### Finding the strain along [010] under uniaxial stress that gives Al2GaB3N6 (Cm) a chosen band gap

For Al2GaB3N6 (Cm), we searched for the strain along [010] under uniaxial stress at which the band gap equals 1.676 eV to within 0.010 eV, using PBE+D3(BJ) as implemented in VASP. Runs could be performed only at -0.75, 0, +0.75 and +1.5 %.

At 0 %, the first calculation yields 1.501 eV.

This falls short of the target. A second run, at +1.5 %, is needed to see which way the value moves, and it gives 1.669 eV. This value is close enough to the target of 1.676 eV, and no further runs are needed.